To find a band gap of 0.429 eV, within 0.090 eV, among 11 crystals of space group C2/m, we evaluate the candidates one at a time with PBEsol+D3(BJ) in GPAW 26.7.0. All calculations start from structures that r2SCAN+D3(BJ) had already relaxed.

The table below lists the mean atomic mass of each candidate, which is already known.

| candidate | mean atomic mass (u) |
|---|---|
| Hg3Sb2S2Cl8 | 79.5 |
| BiI | 167.9 |
| Mg3Bi2S2Cl8 | 55.9 |
| BiBr3 | 112.2 |
| GaSe | 74.3 |
| BiCl | 122.2 |
| AlSe | 53.0 |
| BiBr | 144.4 |
| SiCl3 | 33.6 |
| GeSnO3 | 47.9 |
| Zn3Bi2S2Cl8 | 64.1 |

Earlier results indicate that, within crystals of space group C2/m, the band gap is mostly smaller where the mean atomic mass is higher. This trend guides the selection.

We begin with AlSe and obtain 1.128 eV. Since the value is too high, the search moves to GaSe, whose mean atomic mass is higher at 74.3 u. Its result is 0.692 eV. A straight line through the last two results puts the target at a mean atomic mass of about 87.1 u. Of the candidates left, Hg3Sb2S2Cl8 comes nearest with 79.5 u, and it gives 2.721 eV. The calculation for Hg3Sb2S2Cl8 departs from the target instead of approaching it. Other factors besides the mean atomic mass clearly play a part, and the search proceeds. Since the value is too high, the search moves to BiBr, whose mean atomic mass is higher at 144.4 u. Its result is 0.507 eV. This matches the target of 0.429 eV, and the search stops after four runs.